**Matching a target bulk modulus within crystals of space group Imm2**

Among 14 crystals of space group Imm2, we look for a bulk modulus of 189.04 GPa, within 8.00 GPa, and run SevenNet-0 in SevenNet 0.13.0 on one candidate at a time. The following table collects the formation energy of the candidates, taken from earlier calculations.

```
candidate     formation energy (eV/atom)
SrRu2PbO6                          -1.40
ZnCd2TeSe2                         -0.59
Zn3Hg2Se5                          -0.50
AlGa2P2N                           -0.41
HfTaCrN3                           -1.06
Ta3AsP2                            -0.75
Mg2Cd2SiSnO8                       -1.96
Ti2NbSnO8                          -2.55
GaIn2As2P                          -0.26
VNiPt                              -0.44
Si3SnO8                            -2.29
CuAuSn2                            -0.11
Mg2Zn3O5                           -1.94
Ga2InSb3                           -0.13
```

The choice follows a trend in earlier results for crystals of space group Imm2: a higher formation energy usually comes with a lower bulk modulus.

The first candidate is SrRu2PbO6, and its bulk modulus comes out as 150.20 GPa.

Too low. The next candidate, Mg2Cd2SiSnO8, has a lower formation energy (-1.96 eV/atom) and yields 129.86 GPa.

The result for Mg2Cd2SiSnO8 moves away from the target, against the rule of thumb, so the formation energy is not all that counts. The search goes on. Since the value lies below the target, we choose a lower formation energy and calculate Ti2NbSnO8 (-2.55 eV/atom), which gives 184.84 GPa.

With this result the search finds its crystal and stops after three runs.